This part asks at which thickness of a film with (110) faces the surface energy of RuSi (CsCl type) comes to 1.993 J/m², with a tolerance of 0.010 J/m². To answer this, calculations were run with PBEsol in the unnamed plane-wave code. Only a fixed set of settings is available for the runs, namely 4.1, 6.2, 8.2 and 10.3 Å.

A first run is made at 4.1 Å, and it gives 2.124 J/m². Since the first result was too high and it came from the setting at the very end of the range, the search had to move in the only direction left. This led to 8.2 Å, which gave 1.945 J/m². Since the target falls between the values at 4.1 Å and 8.2 Å, a run is made at 6.2 Å, which lies in between. This gives 1.987 J/m². The result is within the tolerance, so the search is complete after three runs.